The aim is to find the share of Fe replaced by Ni at which Fe3OsB4 (Pm) has a formation energy of -0.2249 eV/atom, to within 0.0030 eV/atom. Calculations use PBE in VASP. The setting can take the values 0, 33.3, 66.7 and 100 %, and runs at intermediate settings are not possible.

The search begins at 100 %, which gives -0.2069 eV/atom. Run one was made at the edge of the available settings. Its value was too high, which leaves settings on one side only. Setting 66.7 % comes next and gives -0.2248 eV/atom. The result is close enough to -0.2249 eV/atom, and no further runs are needed.